## Adjusting the thickness of a hydrogen-capped film with (110) faces to reach a required minimum direct gap of C (diamond)

At which thickness of a hydrogen-capped film with (110) faces does the minimum direct gap of C (diamond) come to 3.223 eV, within 0.030 eV? This was determined from r2SCAN calculations in VASP. The structures used were not relaxed with the present method but had been relaxed earlier with PBEsol. The available settings are limited to 3.8, 5, 6.3 and 7.5 Å.

A first calculation was made at 7.5 Å, giving 2.579 eV. A result that is too low at the edge of the range leaves only one direction open. Accordingly, 5 Å was chosen next, giving 2.774 eV. Moving in the same direction, a run at 3.8 Å was made, since the last step did not go far enough. It yields 3.207 eV. This falls within the tolerance, so the search is complete after three runs.